Which of 16 crystals that contain indium has a formation energy of -1.504 eV/atom, within 0.060 eV/atom? We calculate the formation energy for one candidate at a time with PET-MAD-S 1.6 in UPET. For all candidates, the mean atomic mass is available beforehand, as listed below.

```
candidate	structure	mean atomic mass (u)
AlInHgTe2S2	C2	94.5
Sc3Al2InN6	Cm	32.3
Ga5InN6	P4/mmm	45.6
AlInAs2	R3m	72.9
In3Cd2Ag3	P-6m2	111.6
In4Sb2AsP	P3m1	101.1
KInCuS3	Imm2	52.3
InAgSn	R3m	113.8
Y4AlGaIn4N10	Pm	52.6
InAg2	P6_3/mmc	110.2
AlIn3SbN3	Pmm2	66.9
InSbAsP	Pmm2	85.6
Y2Sc4InN7	R3m	40.8
In4BAs2N3	R3m	66.2
Al2GaInSb4	P3m1	90.7
GaIn3P4	Pm-3m	67.3
```

The choice follows a trend in earlier results for crystals that contain indium: where the mean atomic mass is higher, the formation energy is mostly higher as well.

The first candidate is Y4AlGaIn4N10, with a formation energy of -0.873 eV/atom. Since the value is too high, the next choice is Sc3Al2InN6, with a lower mean atomic mass of 32.3 u. The calculation returns -1.499 eV/atom. This crystal is the one the search looks for, so the search ends here.